On the choice of pressure for a given lattice parameter a of Si5Ge3 (Cmm2)

The question addressed is which pressure brings the lattice parameter a of Si5Ge3 (Cmm2) to 7.7143 Å, within 0.0090 Å. Answers are obtained from PBE calculations carried out in GPAW. Calculations are available only at the following settings: 0, 2, 4 and 6 GPa.

Starting at 0 GPa, one obtains 7.8804 Å. So far the value is too high. It is known that pressure usually shortens the lattice parameters. The search therefore moves to 2 GPa, and the result is 7.8173 Å.

The last two results, joined by a straight line, point to about 5.3 GPa. Calculation at the nearest available setting, 6 GPa, returns 7.7089 Å. With this result inside the tolerance, the search is complete after three runs.